### Which pressure gives PbS (rock salt) the volume per atom we want

You want to know what pressure brings the volume per atom of PbS (rock salt) to 25.46 Å³, give or take 0.10 Å³. I find out with r2SCAN in VASP 6.6.1. I can run the calculations at 0, 1.5, 3 and 6 GPa and at no other settings.

The first run, at 0 GPa, gives 26.66 Å³. At this point the result is too high, and pressure lowers the volume per atom. That points to 3 GPa, and the run there gives 25.44 Å³. This lies within the tolerance, so I stop the search.